The search concerns 8 crystals of space group R3m that contain selenium, of which one with a minimum direct gap of 0.908 eV (within 0.060 eV) is wanted. Each minimum direct gap is calculated separately with LAK in VASP. The crystal structures had been relaxed beforehand with PBE. Known values of the mean atomic mass are given for all candidates in the following table.

```
candidate   mean atomic mass (u)
Cd4Te3Se                     114
ZnCd3Te3Se                   108
Mg4Te2SeS                     58
NaBiSeS                       86
Zn4Te2SeS                     78
Mg4CdSe5                      60
ZnSn3Te3Se                   110
Mg3Cd5SeS7                    59
```

Earlier results for crystals of space group R3m that contain selenium show that a higher mean atomic mass mostly goes with a smaller minimum direct gap. This is used to guide the choice.

As the first candidate, Zn4Te2SeS is calculated, and its minimum direct gap comes out as 1.054 eV. The value lies above the target. The next candidate, NaBiSeS, has a higher mean atomic mass (86 u) and yields 2.127 eV. The result for NaBiSeS moved away from the target, against the rule of thumb, so the mean atomic mass is not all that counts. The search is continued. Since the target has been exceeded, Cd4Te3Se is chosen for its higher mean atomic mass of 114 u, and it gives 0.897 eV. This crystal is therefore the one sought, and the search is ended.